I am searching 10 films that contain aluminium for an ionisation energy of 5.30 eV, within 0.07 eV, calculating one candidate at a time with PBE in VASP.

Here is the band gap of each candidate, as known from earlier work:

<table>
<tr><th>candidate</th><th>crystal structure</th><th>film</th><th>band gap (eV)</th></tr>
<tr><td>AlIn2P3(11-20)</td><td>P3m1</td><td>8.2 Å</td><td>1.489</td></tr>
<tr><td>AlInCdO4(11-20)</td><td>R3m</td><td>5.0 Å</td><td>0.871</td></tr>
<tr><td>Al5P3N2(11-20)</td><td>R3m</td><td>5.4 Å</td><td>0.730</td></tr>
<tr><td>Al4GeO8(001)</td><td>C2/m</td><td>22.8 Å</td><td>1.949</td></tr>
<tr><td>AlGaO3(10-11)</td><td>R-3</td><td>8.1 Å</td><td>2.590</td></tr>
<tr><td>GaAlAs2(11-20)</td><td>R3m</td><td>4.1 Å</td><td>1.741</td></tr>
<tr><td>AlInP2(11-20)</td><td>R3m</td><td>6.1 Å</td><td>0.670</td></tr>
<tr><td>ScAl2InO6(001)</td><td>P2_1/c</td><td>7.7 Å</td><td>1.346</td></tr>
<tr><td>Y2Sc4Al3N9(10-10)</td><td>–</td><td>8 Å, Y at the surface</td><td>0.428</td></tr>
<tr><td>AlInCu2O4(10-10)</td><td>P-3m1</td><td>8.1 Å</td><td>0.386</td></tr>
</table>

Previous results for films that contain aluminium link a larger band gap with a higher ionisation energy in most cases, and I choose the next candidate with that in mind.

For Y2Sc4Al3N9(10-10), the first candidate, the result is 3.08 eV.

That falls short, so I went to a larger band gap with Al4GeO8(001) (1.949 eV): 6.58 eV.

By a straight line through the last two points, the target lies at a band gap of about 1.393 eV. Of the candidates left, ScAl2InO6(001) is closest with 1.346 eV. It gives 5.95 eV.

The linear estimate from the last two results is a band gap of about 0.724 eV. The closest remaining candidate is Al5P3N2(11-20), at 0.730 eV, which gives 5.31 eV.

That matches 5.30 eV within tolerance, so I have my crystal.